## Finding a target minimum optical phonon frequency for PdPtSi2 (P2_1/m) by varying the biaxial strain in the (010) plane

Here we search for the biaxial strain in the (010) plane that gives PdPtSi2 (P2_1/m) a minimum optical phonon frequency of 43.9 cm⁻¹, with a tolerance of 0.5 cm⁻¹, by running PET-OMat-S calculations in UPET. Runs are available at -3, -2, -1 and 0 % and at no other settings.

Our starting point is 0 %, which gives 45.8 cm⁻¹. The value from the first run, made at the end of the range, is too high. The remaining settings all lie on one side, so -2 % comes next. It yields 41.1 cm⁻¹. A straight line through the last two runs reaches the target at about -0.8 %. The nearest available setting is -1 %, which gives 44.1 cm⁻¹. This is within the tolerance of the target, so the search ends here after three runs.